## Finding the share of Hg replaced by Mg that gives CdHg3Te3S (Pmm2) a target lattice parameter c

I wanted to find the share of Hg replaced by Mg at which CdHg3Te3S (Pmm2) has a lattice parameter c of 6.441 Å, give or take 0.009 Å, and used PBE in GPAW 26.7.0 to get there. The only settings I can do runs at are 0, 33.3, 66.7 and 100 %.

First I tried 66.7 %. That gives 6.277 Å.

This is below the target, but one run isn't enough to know where to go, so the second run was at 0 %, giving 6.447 Å.

That falls inside the tolerance, and the search took two runs in total.